We searched 9 crystals that contain aluminium for a crystal whose volume per atom equals 15.4 Å³ to within 0.3 Å³, calculating one candidate at a time with CHGNet 0.3.0 in the chgnet package.

The following table gives the mean atomic mass of each candidate, which was available beforehand.

| candidate | structure | mean atomic mass (u) |
|---|---|---|
| AlAgS2 | P6_3/mmc | 49.74 |
| Sc4AlN5 | I4/mmm | 27.68 |
| BaAl2B2O7 | R32 | 27.08 |
| AlIn3P4 | Cm | 61.92 |
| Al2GaP3 | Cm | 36.10 |
| Al3AsP2 | Imm2 | 36.30 |
| GaAl3As4 | Amm2 | 56.29 |
| Sc2Al | P6_3/mmc | 38.96 |
| Al3InP4 | R3m | 39.96 |

The choice was guided by earlier results for crystals that contain aluminium, in which a higher mean atomic mass mostly went with a larger volume per atom.

1. The first candidate was GaAl3As4, for which the volume per atom came out as 23.6 Å³.
2. Since the value exceeded the target, the next candidate had a lower mean atomic mass. This was Al2GaP3 (36.10 u), which gave 20.9 Å³.
3. The result was too high, so a crystal with a lower mean atomic mass was chosen next: BaAl2B2O7, with a mean atomic mass of 27.08 u. It gave 15.4 Å³.

This value agreed with the target of 15.4 Å³ within the tolerance, and the crystal was taken as the one sought.